## Finding the biaxial strain in the (0001) plane that gives MgZn2O3 (P-3m1) the wanted maximum zone-centre phonon frequency without LO shift

For MgZn2O3 (P-3m1), I'm looking for the biaxial strain in the (0001) plane that gives a maximum zone-centre phonon frequency without LO shift of 543.69 cm⁻¹ ± 2.00 cm⁻¹, using PBEsol in Quantum ESPRESSO. The settings we could run are 0, +1.5, +3 and +4.5 %. Nothing in between was computed.

Starting at 0 % gives 559.48 cm⁻¹. First run: an extreme setting, and the value is too high. There is nothing further out in that direction, so the search moves the other way. +3 % gives 529.98 cm⁻¹. A linear estimate gives about +1.6 %. The closest available setting is +1.5 %, with 544.45 cm⁻¹. That is within the tolerance, so the search stops here.